Among 8 films that contain strontium, one with a surface energy of 0.19 J/m² within 0.02 J/m² is sought. Each candidate is calculated separately using SevenNet-0 in SevenNet 0.13.0. Values of the mean nearest-neighbour distance from earlier calculations are available for the candidates and are summarised below.

```
candidate       crystal structure    film  mean nearest-neighbour distance (Å)
SrPbF4(11-20)                R-3m   6.2 Å                               2.4670
SrNb2PbO6(100)              I-42m   8.6 Å                               2.1012
Sr3SiO(001)                  Pnma  14.1 Å                               2.6565
SrHfO3(100)                I4/mcm  11.4 Å                               2.1303
SrCu2O3(100)                 Cmmm   3.9 Å                               1.9817
SrBi3(111)             Cu3Au type  11.5 Å                               3.3954
SrCa3(111)             Cu3Au type  12.9 Å                               3.9012
Sr2SO(11-20)                 R-3m   5.9 Å                               2.5900
```

For films that contain strontium, earlier results indicate that the surface energy is mostly lower when the mean nearest-neighbour distance is larger. This rule guided the next choice.

The first calculation is for SrHfO3(100) and gives 1.15 J/m². Since the value is too high, the next candidate should have a larger mean nearest-neighbour distance. SrCa3(111) (3.9012 Å) is chosen and gives 0.20 J/m². Since the result agrees with 0.19 J/m², this crystal is the one that was looked for.